**Finding the biaxial strain in the (111) plane at which ZnCd3O4 (P-43m) has the desired mean nearest-neighbour distance**

At what biaxial strain in the (111) plane does the mean nearest-neighbour distance of ZnCd3O4 (P-43m) reach 2.088 Å, within 0.001 Å? This is determined by calculations with PET-OMat-S in UPET 0.3.1. Only the settings -1, -0.5, 0, +0.5 and +1 % are available for runs.

The search begins at 0 %, with a result of 2.095 Å.

The value obtained is too high. Physically, stretching a crystal usually moves its atoms apart. The search accordingly proceeds to -0.5 %, with a result of 2.091 Å.

A straight line through the last two runs reaches the target at about -0.88 %. The nearest setting available is -1 %, which gives 2.087 Å.

This value meets the tolerance, and no further runs are needed.